**Searching crystals that contain oxygen for a chosen density**

Among 15 crystals that contain oxygen, we calculate the density of one candidate at a time with MACE-MPA-0 in MACE, looking for one within 0.20 g/cm³ of 6.79 g/cm³. What we already know is the mean atomic mass of each crystal:

\begin{tabular}{lr}
\hline
candidate & mean atomic mass (u) \\
\hline
Li2SO4 (Cmcm) & 15.7 \\
Li2TiCoO4 (Cm) & 23.1 \\
AlInO3 (Cc) & 38.0 \\
CsLiTaNbO6 (R3m) & 51.0 \\
RhIrO4 (Cmmm) & 59.9 \\
MoTe3O12 (Im-3m) & 41.9 \\
CsYSn2O6 (I-42m) & 55.5 \\
BaSrHfNbO6 (Pmmm) & 59.2 \\
NaTa2BiO6 (Fm-3m) & 69.0 \\
LaLuO3 (P6\_3/mmc) & 72.4 \\
LiAgI2O6 (P3) & 46.5 \\
ZrTiPb2O6 (R3m) & 64.9 \\
TaNbO5 (Pmm2) & 50.6 \\
Zn2CdSnO4 (P3m1) & 53.2 \\
MgSi2SnO6 (C2/c) & 29.5 \\
\hline
\end{tabular}

The choice is guided by a pattern seen earlier in crystals that contain oxygen. Those whose mean atomic mass is higher mostly have a higher density.

We start with Li2SO4, which comes out at 2.53 g/cm³. The result is below the target, so we turn to a crystal with a higher mean atomic mass, namely CsYSn2O6 (55.5 u), which gives 6.58 g/cm³. On a straight line through the last two results, the target falls at a mean atomic mass of about 57.6 u. So we try BaSrHfNbO6, the closest one left at 59.2 u, and get 6.88 g/cm³. That matches the target of 6.79 g/cm³, so this crystal is the one the search was after.